At which share of Mo replaced by W does the lattice parameter c of MoTeSe (R3m) reach 20.25 Å, within 0.01 Å? To answer this, calculations with r2SCAN+D3(BJ) in VASP are run at several settings. A run is possible at each of 0, 33.3, 66.7 and 100 %, and these are the only settings we can use.

A first calculation at 100 % returns 20.37 Å. An extreme setting was used for the first run, and the value it produced is too high. This leaves settings on one side only, and the natural next step is 33.3 %. That run gives 20.25 Å. Since this is within the tolerance, no further runs are needed, and the search ends after two runs.